# Matching a target ionisation energy within sheets that contain tellurium

We calculate the ionisation energy of 13 sheets that contain tellurium one by one with r2SCAN+D4 in VASP until one reaches 5.24 eV within 0.03 eV. We relax the crystal structures with PBE+D3(BJ) before these calculations. Earlier calculations provide the band gap of each candidate, listed below.

```
candidate,form,band gap (eV)
Bi4Te5Se,2 layers,0.7
GaTe,single layer,1.8
Bi2TeSe2,3 layers,0.9
Bi2Sb4Te6Se3,2 layers,0.6
Bi3SbTe6,single layer,1.2
In3TeSeS,single layer,2.0
Ga5InTe6,2 layers,1.5
Bi2Te2S,3 layers,0.6
BiSb3Te3Se3,2 layers,0.2
BiSb3Te4Se2,single layer,0.9
BiSb3Te6,2 layers,0.6
BiSbTe3,single layer,1.1
Bi4Te3S3,2 layers,0.3
```

For sheets that contain tellurium, earlier results show that the ionisation energy mostly rises with the band gap, with a larger band gap giving a higher ionisation energy. This steers the search.

1. For Bi2Sb4Te6Se3, the first candidate, we get 4.97 eV.
2. To bring the value up, we take BiSbTe3, a crystal with a larger band gap of 1.1 eV. The result is 5.26 eV.

The result identifies this crystal as the one sought, which completes the search.